# Search over pressure for a chosen density of ZnO (wurtzite)

Runs with LDA in GPAW are used to find the pressure at which ZnO (wurtzite) reaches a density of 6.23 g/cm³. A deviation of up to 0.01 g/cm³ is accepted. Calculations are available only at 0, 2, 4, 6 and 8 GPa.

The first run is at 4 GPa. It gives 6.16 g/cm³.
A result that is too low calls for a change of setting. The change is chosen because pressure raises the density. 8 GPa is taken next. It yields 6.29 g/cm³.
A linear estimate from the last two runs puts the target near 6.2 GPa. The closest setting that can be used is 6 GPa. The run there gives 6.23 g/cm³.
The target of 6.23 g/cm³ is reached within the tolerance. The search ends after three runs.